**Locating a target minimum direct gap for W2Mo2Se5S3 (P3m1) by varying the pressure**

To find the pressure that brings the minimum direct gap of W2Mo2Se5S3 (P3m1) to 1.99 eV within 0.01 eV, a series of HSE06@PBE calculations was run in GPAW 26.7.0. The calculations start from structures that had been relaxed with PBE+D3(BJ). Calculations are, however, available only at 0, 2, 4, 6 and 8 GPa, so the answer must be drawn from these settings alone.

The calculation at 0 GPa returns 1.86 eV.
At the extreme setting tried first, the value came out too low. This leaves only the settings on one side of it, and of these 4 GPa is the next to be tried, yielding 1.99 eV.
This agrees with the target of 1.99 eV to within the tolerance, and the search ends after two runs.